To find the pressure at which the lattice parameter a of Al (fcc) comes to 3.877 Å (within 0.006 Å), I ran r2SCAN calculations in GPAW. As for the grid, it covers 0, 2.5, 5 and 10 GPa and nothing in between, since no other settings could be run.

A first run at 5 GPa yields 3.931 Å. So far the result is too high, and pressure usually shortens the lattice parameters. That points to 10 GPa, and running it gave 3.879 Å. Close enough: the result is within tolerance, and two runs were needed in total.